Target: a volume per atom of 12.5 Å³ for SiC (zinc blende), within 0.1 Å³. The share of Si replaced by Mo is varied in PET-OMat-S runs with UPET 0.3.1. Settings are limited to 0, 25, 50, 75 and 100 %.

A first run at 50 % yields 11.7 Å³. That is too low, and one run does not show which way to go, so a second run follows at 25 %: 11.2 Å³. A straight line through the two latest runs hits the target at about 90 %. At 100 %, the nearest available setting, the result is 12.8 Å³. Drawing a straight line through the last two results puts the target near 86 %. The closest available setting is 75 %, which gives 12.3 Å³. The results for 75 % and 100 % lie on either side of the target 12.5 Å³, but neither is within tolerance. The closest is 75 % at 12.3 Å³. A straight line between the two results reaches the target at about 85 %.